The task is to find the pressure at which the lattice parameter c of AlB3N4 (Pmm2) reaches 4.6934 Å, within 0.0007 Å. This is answered by calculations with PET-OMAD-S+D3(BJ) in UPET 0.3.1. A run may be performed at each of the settings 0, 1, 2, 3 and 4 GPa, but at no other setting.

A first run is made at 3 GPa. It gives 4.6920 Å. It is known that pressure usually shortens the lattice parameters. As the value so far is too low, the next setting lies on the side this indicates, and the run at 2 GPa gives 4.6955 Å. Neither 2 GPa nor 3 GPa gives a result within the tolerance, although the target of 4.6934 Å lies between them and they are neighbours among the available settings. The nearer one is 3 GPa, with 4.6920 Å. By linear interpolation, the target would be reached at about 2.6 GPa.